Crystals of three elements: search for a prescribed minimum direct gap

The aim is to identify which of 11 crystals of three elements has a minimum direct gap of 8.3 eV, within 0.2 eV. The minimum direct gap is calculated for one candidate at a time, using PBEsol+D3 in SIESTA. All calculations were performed on structures that had been relaxed beforehand with PBEsol.

The known values of mean atomic mass for the candidates are given below.

| candidate | mean atomic mass (u) |
|---|---|
| Cd7HgTe8 (Cm) | 125.52 |
| CaCdF4 (C2/m) | 38.08 |
| CuBiS2 (Pnma) | 84.16 |
| Zn7Se6S (Imm2) | 68.82 |
| AlGa2N3 (P3m1) | 34.74 |
| ZnGeN2 (Pna2_1) | 41.51 |
| Li6MgF8 (Fm-3m) | 14.53 |
| ZnGeO3 (R3c) | 37.20 |
| CdSe2O5 (C2/c) | 43.79 |
| MgZnO2 (R-3m) | 30.42 |
| AlInO3 (R3c) | 37.96 |

Earlier results for crystals of three elements show that those with a higher mean atomic mass mostly have a smaller minimum direct gap. This relation is used to guide the choice of candidates.

CdSe2O5 is taken as the first candidate. The calculated minimum direct gap is 3.1 eV.

The value lies below the target. The search therefore moves to Li6MgF8, whose mean atomic mass of 14.53 u is lower, and obtains 8.4 eV.

This crystal meets the criterion, and no further candidates need to be examined.